For KCaCO3F (P-6m2), I searched for the thickness of a film with (11-20) faces that gives an ionisation energy of 7.086 eV within 0.004 eV, using HSE06@PBE in GPAW 26.7.0. Structures were not relaxed at this level but taken from a PBE relaxation. Only 5.2, 7.7, 10.3 and 12.9 Å can be run, and nothing in between.

Starting at 5.2 Å gives 6.982 eV. Result of the first run is too low, and it was taken at the outermost setting. The search therefore continues on the only side left, with 7.7 Å, giving 7.078 eV.

Not far enough yet, so further along at 10.3 Å. Result: 7.088 eV. This meets the target within the tolerance. Total: three runs.

Below is the complete record of runs, in chronological order.

| thickness (Å) | ionisation energy (eV) |
|---|---|
| 5.2 | 6.982 |
| 7.7 | 7.078 |
| 10.3 | 7.088 |